The search covers 8 crystals of space group C2/m and looks for a transverse speed of sound of 1.671 km/s within 0.090 km/s. Each candidate is calculated in turn with PET-MAD-S 1.6 in UPET.

The volume per atom of every candidate is known from earlier calculations and is listed below.

| candidate | volume per atom (Å³) |
|---|---|
| Sc5GaN6 | 11.00 |
| Sc5InN6 | 11.50 |
| Zr3HfN4 | 12.03 |
| Sc5AlN6 | 10.80 |
| TiTa5C6 | 10.95 |
| Hg3Os4Si3 | 17.22 |
| Zr4Hf2CN5 | 12.14 |
| SiGeSn2O8 | 10.27 |

Among crystals of space group C2/m, earlier results show that a larger volume per atom mostly goes with a lower transverse speed of sound. This guides the choice of candidates. First, Zr3HfN4 is calculated. Its transverse speed of sound is 3.865 km/s. To lower the result, Hg3Os4Si3 is tried, with a larger volume per atom of 17.22 Å³. It gives 1.726 km/s. The search stops here, since this crystal matches 1.671 km/s.